Our target is a lattice parameter c of 7.4714 Å for Hf2TiMoSi4 (Pmmm), with a tolerance of 0.0050 Å. The setting we vary is the pressure, and each run uses PBE in Quantum ESPRESSO 7.5. The available settings are 0, 3, 6 and 9 GPa. Calculations at any other setting cannot be requested.

At 0 GPa, the first calculation gives 7.5457 Å. So far the result is too high, and pressure usually shortens the lattice parameters. The search therefore moves to 3 GPa, on the side that corrects this, and obtains 7.5150 Å. A linear estimate based on the last two runs points to about 7.3 GPa. At 6 GPa, the closest setting available, we obtain 7.4845 Å. Still short of the target after a step in the right direction, we go on to 9 GPa. The result is 7.4572 Å. The target of 7.4714 Å lies between the results for 6 GPa and 9 GPa, which are neighbouring settings, but neither result is within the tolerance. The closer of the two is 6 GPa, with 7.4845 Å. A straight line between the two results reaches the target at about 7.4 GPa.